This workflow searches 9 crystals of space group Pm for one whose effective hole mass equals 0.750 mₑ to within 0.090 mₑ, calculating candidates one after another with PBEsol in VASP. For each candidate, the band gap is known from previous calculations. The values are as follows.

\begin{tabular}{lr}
\hline
candidate & band gap (eV) \\
\hline
Y2Tl2S3O & 1.2 \\
MgZn3Te2SeS & 1.0 \\
AlGaInP3 & 1.2 \\
GaAlSb2 & 0.4 \\
Al5InSb2As4 & 0.5 \\
MgZn7Te8 & 1.3 \\
YAl2GaN4 & 2.1 \\
Ba2SeSO6 & 3.7 \\
YMgGaSnN4 & 0.8 \\
\hline
\end{tabular}

The choice is guided by earlier results for crystals of space group Pm, where the effective hole mass is mostly larger when the band gap is larger.

For Ba2SeSO6, the first crystal calculated, the effective hole mass is 2.710 mₑ. This is too high, so the next candidate should have a smaller band gap. The choice is MgZn7Te8, whose band gap is 1.3 eV, and it gives 0.236 mₑ. A straight line through the last two results puts the target at a band gap of about 1.8 eV. Of the remaining candidates, YAl2GaN4 comes closest with 2.1 eV, and it gives 2.268 mₑ. The search ends here without a match. Taken together, the results so far and the rule that guided the search place the wanted crystal at a band gap between 1.3 eV and 2.1 eV, yet none of the untried candidates falls in that range. The closest result came from MgZn7Te8, at 0.236 mₑ.